Here we search 11 films that contain boron for an electron affinity of 2.171 eV. The tolerance is 0.200 eV. We calculate one candidate after the other with r2SCAN in VASP. We did not relax the structures with the same method. That step was done with PBE.

Earlier calculations give the band gap of each candidate. Here they are.

| candidate | crystal structure | film | band gap (eV) |
|---|---|---|---|
| BN(10-10) | wurtzite | 8.8 Å | 4.279 |
| BSb(110) | – | 8 Å, Sb at the surface | 0.426 |
| KBH4(110) | F-43m | 11.9 Å | 6.044 |
| BP(10-10) | wurtzite | 13.9 Å | 0.689 |
| AlBAs2(11-20) | R3m | 9.3 Å | 0.676 |
| ScB2N3(110) | C2/m | 7.6 Å | 2.527 |
| AlB2P3(11-20) | P3m1 | 8.5 Å | 0.710 |
| Cs3Na6B3Se2O7(100) | – | 9 Å, Se at the surface | 2.168 |
| RbBH4(001) | F-43m | 7.0 Å | 6.356 |
| LiGeBO4(100) | I-4 | 11.4 Å | 3.950 |
| YB6(111) | Pm-3m | 4.7 Å | 0.220 |

We can lean on earlier results for films that contain boron. In those, crystals with a larger band gap mostly had a smaller electron affinity. The choice follows this trend. The first candidate is YB6(111). Its electron affinity comes out as 4.359 eV. We are above the target. So we look for a larger band gap. LiGeBO4(100), at 3.950 eV, gives 3.628 eV. This is too high, so we go to a crystal with a larger band gap. That is KBH4(110), with 6.044 eV. Its result is 0.708 eV. Draw a straight line through the last two results. It reaches the target near a band gap of 4.995 eV. The closest remaining candidate is BN(10-10) (4.279 eV), and it gives 2.279 eV. This is the crystal we were looking for.